Minimum direct gap as a criterion for choosing among crystals that contain lead

Calculations with HSE06 in VASP are made, one candidate after another, to find which of 15 crystals that contain lead reaches a minimum direct gap of 2.346 eV within 0.100 eV. Before these calculations, the structures were relaxed with a different method, PBE.

Known in advance for all candidates is the mean atomic mass, as listed here:

```
candidate          structure  mean atomic mass (u)
TaPb2BiS6               C2/m                   100
Pb2SeS                P4/mmm                   131
Pb3Se2S                P-3m1                   135
GePbCO6                   P2                    43
CsPbF3      cubic perovskite                    79
ZrHfPb2O6                 Cm                    78
PbSe                wurtzite                   143
HfPbS3                  Pnma                    96
Ba2PbP2                P-4m2                   109
TiSnPb2O6               I4/m                    68
Pb2SeS                  P3m1                   131
Ba2ZrPbO6             P4/mmm                    67
SrZr3Pb2O9            P4/mmm                    61
Pb2ClOF                 Cmme                    97
PbCO3                    R3m                    53
```

For crystals that contain lead, previous results indicate that the minimum direct gap is mostly smaller where the mean atomic mass is higher. The choice of the next candidate is based on this trend. The first candidate is Ba2ZrPbO6, for which the minimum direct gap comes out as 2.796 eV. Since the value is too high, ZrHfPb2O6 is calculated next, its mean atomic mass (78 u) being higher. The result is 4.131 eV. Against the expected tendency, ZrHfPb2O6 lies further from the target. Evidently the mean atomic mass does not determine the result alone. The search proceeds. Being too high, this result points to a crystal with a higher mean atomic mass. The choice falls on Ba2PbP2 (109 u), which yields 0.496 eV. On a linear estimate from the two most recent results, the target corresponds to a mean atomic mass near 93 u. The closest remaining candidate is HfPbS3, at 96 u. Its result is 2.311 eV. This crystal therefore meets the requirement, and the search ends.